We want the strain along [001] under uniaxial stress at which Ca3Al2N4 (C2/c) has a band gap of 2.40 eV, give or take 0.01 eV. I used PBEsol in CP2K 2026.2 to find it. The structures were not relaxed with the method used here. That step was done with PBE. The runs are limited to -2, -1, 0, +1 and +2 %.

Starting at −2 %, I got 2.33 eV. My first run sat at the very end of the available settings. Its value came out too low. So the search can only move in one direction. I ran −1 % next. The result is 2.38 eV.

The last step helped, but not enough. +1 %, further along, gives 2.49 eV. The results at −1 % and +1 % bracket the target. The next run was at 0 %, in between, and gives 2.44 eV. The search ends without a match. The results for −1 % and 0 % bracket 2.40 eV, and there is no setting between these two. Still, neither is close enough. I would report −1 %, which gives 2.38 eV and is the closer of the two. A linear estimate puts the crossing at about −0.7 %.